Which strain along [11-20] under uniaxial stress puts the minimum direct gap of ScZnGaO4 (R3m) at 2.257 eV, within 0.007 eV? Calculations with PBE in VASP 6.6.1 settle it. Runs are only available at -4.5, -3, -1.5 and 0 %.

At -1.5 % the result is 2.215 eV. That is too low, and one run doesn't tell which way to go, so I tried -3 %: 2.165 eV. A straight line through the last two runs reaches the target at about -0.2 %. The nearest available setting is 0 %, which gives 2.262 eV. This is within the tolerance, and the search is done.